**Searching crystals of space group C2/c for a target formation energy**

Target: a formation energy of -2.9772 eV/atom, within 0.1000 eV/atom, among 10 crystals of space group C2/c. Candidates are computed one by one using MACE-MPA-0 in MACE.

Earlier calculations give the mean nearest-neighbour distance of each candidate:

```
candidate	mean nearest-neighbour distance (Å)
MgTiO3	1.8572
AuO	2.0368
Mg2Zn	2.9136
Na4B2O5	1.7409
MgSiO3	1.7113
Ag2PbO2	2.1585
LuYSi2O7	1.7500
ScGaO3	1.8816
MgZnSi2O6	1.7131
Na2TaNbO6	2.0643
```

The choice is guided by earlier results for crystals of space group C2/c: where the mean nearest-neighbour distance is larger, the formation energy is mostly higher.

Starting with Mg2Zn, the formation energy comes out as -0.0243 eV/atom.

Since the value is too high, we pick Na2TaNbO6 with its smaller mean nearest-neighbour distance (2.0643 Å) and obtain -2.6459 eV/atom.

From a straight line through the last two points, the mean nearest-neighbour distance should be near 1.9570 Å. We choose ScGaO3, with 1.8816 Å, and obtain -2.7020 eV/atom.

Above the target, hence LuYSi2O7 next, whose mean nearest-neighbour distance of 1.7500 Å is smaller. Result: -3.4227 eV/atom.

The last two results, joined by a straight line, suggest a mean nearest-neighbour distance of roughly 1.8313 Å. The remaining candidate nearest to it, MgTiO3 at 1.8572 Å, yields -3.0329 eV/atom.

The target, -2.9772 eV/atom, is met within tolerance, so the search ends with this crystal after five runs.